One candidate at a time, the lattice parameter a of 9 crystals of the CsCl type that contain silver is calculated with MACE-MPA-0 in MACE until one lies within 0.0200 Å of 3.5714 Å. Already known for all candidates, the mean atomic mass is listed below.

| candidate | mean atomic mass (u) |
|---|---|
| ZnAg | 86.6 |
| YAg | 98.4 |
| NbAg | 100.4 |
| MgAg | 66.1 |
| AgPb | 157.5 |
| LiAg | 57.4 |
| AlAg | 67.4 |
| TiAg | 77.9 |
| AgAu | 152.4 |

In earlier results for crystals of the CsCl type that contain silver, the lattice parameter a is mostly larger where the mean atomic mass is higher. This is used to choose the next candidate.

The search opens with TiAg, which gives 3.2883 Å. This is too low, so a crystal with a higher mean atomic mass is next: AgAu, with 152.4 u. It gives 3.3134 Å. The value lies below the target, so the search turns to a higher mean atomic mass and takes AgPb, at 157.5 u. This gives 3.6758 Å. Here the screening comes to an end with no hit. The rule behind the search, together with the results so far, calls for a mean atomic mass between 152.4 u and 157.5 u, and the list of untried candidates holds none in that range. With 3.6758 Å, the value for AgPb was the closest.